## The strain along [100] under uniaxial stress at which ZnCdSnO4 (Imma) reaches a given density

The runs below search for the strain along [100] under uniaxial stress that gives ZnCdSnO4 (Imma) a density of 7.00 g/cm³, allowing 0.01 g/cm³ either way. They were done with LDA in CP2K. Calculations exist at -4.5, -3, -1.5 and 0 %. Settings in between were not run.

The first setting tried is −3 %, and the result is 6.96 g/cm³. The value so far is too low. Since stretching a crystal usually lowers its density, the next run uses −4.5 %, which gives 7.00 g/cm³. This meets the target of 7.00 g/cm³ within the tolerance. The search took two runs in total.